**Target c-axis lattice thermal conductivity at 300 K search across crystals that contain phosphorus**

We search 12 crystals that contain phosphorus for one with a c-axis lattice thermal conductivity at 300 K of 30.0 W/(m K), give or take 1.0 W/(m K), running PET-MAD-S 1.6 in UPET 0.3.1 for one candidate at a time.

The Debye temperatures of the candidates come from earlier calculations and are listed below.

| candidate | elastic Debye temperature (K) |
|---|---|
| Al3Ga3AsP5 (P3m1) | 444.58 |
| In5As3P2 (R3m) | 246.46 |
| GaIn6P7 (R3m) | 296.62 |
| GaIn2P3 (I-4m2) | 329.14 |
| Al4GaP5 (I-4) | 509.14 |
| Al7Sb2As4P (R3m) | 354.90 |
| Al3GaInP5 (R3m) | 435.31 |
| Ga5Sb3P2 (R3m) | 294.43 |
| GaAlP2 (P-4m2) | 467.33 |
| ScAlP2 (P3m1) | 315.34 |
| Al4AsP3 (P-4m2) | 491.10 |
| K2Mg2SbP (P4mm) | 292.72 |

Earlier results for crystals that contain phosphorus show that those with a higher Debye temperature mostly have a higher c-axis lattice thermal conductivity at 300 K. This guides the choice of candidates.

ScAlP2 goes first, with a c-axis lattice thermal conductivity at 300 K of 9.0 W/(m K). Since the value is too low, we try Al3Ga3AsP5, which has a higher Debye temperature (444.58 K). Result: 31.8 W/(m K). A straight line through the last two results puts the target at a Debye temperature of about 434.38 K. Of the candidates left, Al3GaInP5 comes nearest (435.31 K) and gives 15.7 W/(m K). The search ends with no match after three runs. Judging by the results and the guiding rule, the wanted Debye temperature lies between 435.31 K and 444.58 K, but the untried candidates offer nothing there. The best result remains 31.8 W/(m K) for Al3Ga3AsP5.